Using GPAW with GLLB-SC, we search for the biaxial strain in the (001) plane at which the band gap of TiSiO4 (Cmmm) equals 2.994 eV, allowing 0.003 eV. Structural relaxation was done separately, with PBEsol. Runs can be performed at -1.5, -0.75, 0, +0.75 and +1.5 %, but not at any intermediate setting.

The first calculation, at 0 %, yields 3.014 eV. This is too high, and one run does not show which way to go, so we try -0.75 %, which gives 3.044 eV.

A straight line through the last two runs reaches the target at about +0.50 %. The nearest available setting, +0.75 %, gives 2.996 eV. This matches the target of 2.994 eV within the tolerance, so the search ends.